### Searching crystals of space group P6/mmm for a target density of states near the Fermi level

Which of 11 crystals of space group P6/mmm has a density of states near the Fermi level of 0.46 states/eV per atom, within 0.05 states/eV per atom? We calculate the density of states near the Fermi level with LDA in VASP, one candidate after another. For the structures, we rely on a prior relaxation with r2SCAN. For all candidates, the mean atomic mass is known in advance, as the following table shows.

| candidate | mean atomic mass (u) |
|---|---|
| CeIr5 | 183.54 |
| VB2 | 24.19 |
| LiC6 | 11.29 |
| LaIr5 | 183.34 |
| AlB2 | 16.20 |
| MoB2 | 39.19 |
| LuRu3B2 | 83.30 |
| NbB2 | 38.18 |
| RhPb | 155.06 |
| YIr5 | 175.00 |
| ZrB2 | 37.61 |

The choice follows a trend from earlier results for crystals of space group P6/mmm: where the mean atomic mass is higher, the density of states near the Fermi level is mostly higher as well.

Our first calculation, for CeIr5, gives a density of states near the Fermi level of 1.27 states/eV per atom. The result is too high. A lower mean atomic mass points to MoB2, with 39.19 u, and the calculation gives 0.49 states/eV per atom. With this value within the tolerance, the search has found its crystal after two runs.